The task is to find, among 15 crystals of space group I4mm, one whose formation energy is −2.4065 eV/atom, within 0.1000 eV/atom. I calculate candidates one by one with SevenNet-l3i5 in SevenNet.

From earlier calculations, the candidates have the following values of mean nearest-neighbour distance.

| candidate | mean nearest-neighbour distance (Å) |
|---|---|
| TaNb3In2Ge4Sb2 | 2.7568 |
| CaZrCuO4 | 2.0577 |
| RbLaTiO4 | 2.2031 |
| ZnSn2PbO4 | 2.1765 |
| BaNb2Al2Pb3O12 | 2.1218 |
| KCeIrO4 | 2.1123 |
| CoNiCu | 2.4775 |
| MoSiGe | 2.6662 |
| La3LuCl4O4 | 2.5607 |
| Zr4Ti4ZnAg3 | 2.8749 |
| CaCuSnO4 | 2.0599 |
| VCoNiSi6 | 2.3504 |
| Nb2AlCN2 | 2.0770 |
| KLaIrO4 | 2.1385 |
| Zr4Ti4Ag3Au | 2.8737 |

For crystals of space group I4mm, earlier results show the mean nearest-neighbour distance and the formation energy mostly rising together. I use this to pick the next candidate.

The first candidate is TaNb3In2Ge4Sb2, with a formation energy of −0.1622 eV/atom.

Too high, so I move to a smaller mean nearest-neighbour distance. BaNb2Al2Pb3O12 has 2.1218 Å and comes out at −2.2717 eV/atom.

The linear estimate from the last two results points to a mean nearest-neighbour distance of about 2.0812 Å. Nb2AlCN2 is nearest among those left, with 2.0770 Å, and comes out at −0.7903 eV/atom.

Against the rule of thumb, Nb2AlCN2 takes me further from the target. Clearly more than the mean nearest-neighbour distance matters. Since the result lies above the target, I pick CaZrCuO4, whose mean nearest-neighbour distance is smaller at 2.0577 Å. It gives −2.3666 eV/atom.

This meets the target −2.4065 eV/atom within the tolerance, and the search ends with this crystal.